Looking for the strain along [1-100] under uniaxial stress that puts the uniaxial stress of NbMoSeS3 (P3m1) at 1.81 GPa to within 0.20 GPa, using PBE+D3(BJ) calculations in VASP. The available settings are limited to -1, -0.5, +0.5 and +1 %, and the answer must be sought among these.

First run at +0.5 %: 0.88 GPa. With the value too low and knowing that more stretching needs more tensile stress, we step over to +1 %. That run gives 1.75 GPa. This falls within the tolerance of the target, and the search ends after two runs.